Finding the right biaxial strain in the (001) plane for the density of Sb4Te3S3 (C2/m)

The question was at which biaxial strain in the (001) plane the density of Sb4Te3S3 (C2/m) reaches 5.64 g/cm³, to within 0.01 g/cm³. I've tried to answer it with MACE-MPA-0+D3(BJ) calculations in MACE. The calculations can only be run at -1, 0, +1 and +2 %.

I started at 0 %, which gave 5.60 g/cm³.

Because stretching a crystal usually lowers its density, a value that is too low tells you which side of the range to search. I therefore went to −1 % and got 5.66 g/cm³.

None of the available settings gets within the tolerance. The target of 5.64 g/cm³ sits between the results for −1 % and 0 %, adjacent settings, and the better of them is −1 % with 5.66 g/cm³. A linear interpolation suggests the target would be reached at about −0.7 %.